We ask at which biaxial strain in the (001) plane the in-plane stress of Si3Ge5 (P-43m) reaches -0.83 GPa, within 0.20 GPa. We answer this with Tersoff calculations in LAMMPS 22 Jul 2025. Calculations are available only at -1, -0.5, +0.5 and +1 %.

The first run, at +1 %, gives 1.49 GPa.

The result to date is too high. The next step follows from the fact that more stretching needs more tensile stress. Setting -0.5 % gives -0.78 GPa.

This is within the tolerance, so no further run is needed.